The goal is the shear strain between [001] and [010] that brings the band gap of KNbO3 (Amm2) to 3.570 eV, with a tolerance of 0.020 eV. The runs use G0W0@PBE in ABINIT. A relaxation with PBE precedes these calculations and supplies the crystal structures. Our setup supports runs at 0, +1.5, +3 and +4.5 % only.

The first run, at +3 %, gives 3.357 eV. To find the direction after a result below the target, we run at +1.5 % and obtain 3.497 eV. The last step moved in the right direction but not far enough, so the next run goes further, to 0 %. It gives 3.568 eV. The result matches the target of 3.570 eV within the tolerance, and the search stops after three runs.